The biaxial strain in the (001) plane at which HfMoSi (Pnma) attains a given density

A search was made for the biaxial strain in the (001) plane at which the density of HfMoSi (Pnma) equals 10.16 g/cm³ to within 0.03 g/cm³, using PBEsol as implemented in VASP. Calculations are available only at 0, +1.5, +3 and +4.5 %, so the search is confined to these settings.

At +4.5 %, the initial run yields 9.75 g/cm³.

It is known that stretching a crystal usually lowers its density. As the result so far was too low, the search continued with +3 %, yielding 9.95 g/cm³.

According to a linear estimate from the last two runs, the target lies near +1.4 %. At +1.5 %, the nearest setting available, the calculation yields 10.15 g/cm³.

The result of 10.15 g/cm³ at +1.5 % lies within the tolerance, and the search ends after three runs.